A worked example: screening crystals that contain carbon by density

The task is to pick, from 9 crystals that contain carbon, a crystal whose density is 10.809 g/cm³, give or take 0.300 g/cm³. Each candidate is calculated in turn with PBE, using Quantum ESPRESSO.

The table below lists the mean atomic mass of each candidate, which is already known:

```
candidate   structure  mean atomic mass (u)
Ti4CN3          Pm-3m                    31
Ti2Nb2CN           Pm                    51
Sc2SeC           P3m1                    45
Hf2Ti3C2N3     I4/mmm                    57
Co2W2CS        Pmn2_1                    88
Hf2MoCN2         Imm2                    82
Ti3NbAl2C2       P3m1                    39
Ti2MoSiC2      P6_3mc                    41
Ti8Al2C3N3       P3m1                    32
```

When we choose among the candidates, a pattern from earlier results helps. In crystals that contain carbon, those with a higher mean atomic mass mostly also have a higher density. We start with Ti2Nb2CN, whose density comes out as 6.388 g/cm³. Too low. So the next pick has a higher mean atomic mass. Hf2MoCN2, with 82 u, gives 11.848 g/cm³. To bring the value down, a crystal with a lower mean atomic mass is needed. Hf2Ti3C2N3, with a mean atomic mass of 57 u, gives 8.638 g/cm³. The search has now run its course without finding the crystal it was looking for. Based on the results and the rule we followed, the mean atomic mass of that crystal should lie between 57 u and 82 u. The remaining candidates all lie outside this range. For reference, the closest result was that of Hf2MoCN2, at 11.848 g/cm³.